This section searches for the biaxial strain in the (001) plane at which TiNbRu2 (Pmma) has a density of 9.53 g/cm³, within 0.02 g/cm³. The runs use PET-OMAD-S in UPET. The data set covers -2, -1, 0, +1 and +2 % and no intermediate settings.

The search opens with a run at 0 %, which gives 9.62 g/cm³.

The value so far is too high. Since stretching a crystal usually lowers its density, the next run uses +2 %, which gives 9.45 g/cm³.

A linear estimate from the previous two runs gives about +1.1 %. Next comes +1 %, the nearest available setting, with 9.53 g/cm³.

With the target of 9.53 g/cm³ met within the tolerance, the search ends.